**Selecting among crystals that contain oxygen by net spin moment per atom**

Which of 10 crystals that contain oxygen has a net spin moment per atom of 0.302 μB, within 0.010 μB? The candidates were calculated one at a time with WC in FLEUR to answer this. Each structure entered these calculations after a prior relaxation with r2SCAN. Earlier calculations give the density of states near the Fermi level of every candidate, and these values are collected in the following table.

\begin{tabular}{lrr}
\hline
candidate & structure & DOS within 0.2 eV of the Fermi level (states/eV per atom) \\
\hline
HfVO4 & R-3m & 0.51 \\
NiBiO3 & Imma & 0.40 \\
SrRuO3 & cubic perovskite & 0.54 \\
Fe2O3 & R-3c & 1.26 \\
ZrRuPb2O6 & P4/mmm & 0.36 \\
HfVO4 & P4/mmm & 0.38 \\
La2TiCoO6 & Fm-3m & 0.24 \\
Ba2TiRuO6 & P4/mmm & 0.38 \\
SrCaRu2O6 & I-42m & 0.53 \\
Sr2ZrRuO6 & P4/mmm & 0.34 \\
\hline
\end{tabular}

Among crystals that contain oxygen, a higher density of states near the Fermi level has mostly gone along with a larger net spin moment per atom in earlier results, which served as a guide in this search.

The first candidate is NiBiO3, whose net spin moment per atom comes out as 0.105 μB. The value is too low, which points to a crystal with a higher density of states near the Fermi level, and SrCaRu2O6, whose density of states near the Fermi level is 0.53 states/eV per atom, yields 0.345 μB. A straight line through the last two results puts the target at a density of states near the Fermi level of about 0.51 states/eV per atom. Of the candidates left, HfVO4 (R-3m) comes nearest, at 0.51 states/eV per atom, and it gives 0.167 μB. Taken together, the results so far and the rule guiding the search place the sought crystal at a density of states near the Fermi level between 0.51 states/eV per atom and 0.53 states/eV per atom. None of the untried candidates falls in that interval, so the search ends here without a match. The nearest result was that of SrCaRu2O6, at 0.345 μB.